Which of 8 crystals that contain tantalum has a formation energy of -0.3778 eV/atom, within 0.0500 eV/atom? We calculate the formation energy for one candidate at a time, with PET-OMat-S in UPET 0.3.1.

Earlier calculations give the mean nearest-neighbour distance of each candidate. The table lists them.

| candidate | mean nearest-neighbour distance (Å) |
|---|---|
| Ti2TaRuSi4 (Pmmm) | 2.527 |
| TaCu6W (P-6m2) | 2.588 |
| TiTa5C2N4 (Cm) | 2.089 |
| TiTaVB3 (Imm2) | 2.205 |
| TaAg5 (C2/m) | 2.852 |
| TaNb4N5 (I4/mmm) | 2.190 |
| Ta3N5 (Cmcm) | 2.005 |
| Ta2CrB2 (P4/mbm) | 2.181 |

Earlier results give a useful hint, at least for crystals that contain tantalum. The mean nearest-neighbour distances and formation energies mostly move together. So a candidate with a larger mean nearest-neighbour distance likely has a higher formation energy. TaAg5 comes first. It gives 0.2028 eV/atom. Too high. Ti2TaRuSi4 has a smaller mean nearest-neighbour distance, namely 2.527 Å, so it comes next. It gives -0.3916 eV/atom. That is close enough to -0.3778 eV/atom. The search among the crystals ends here.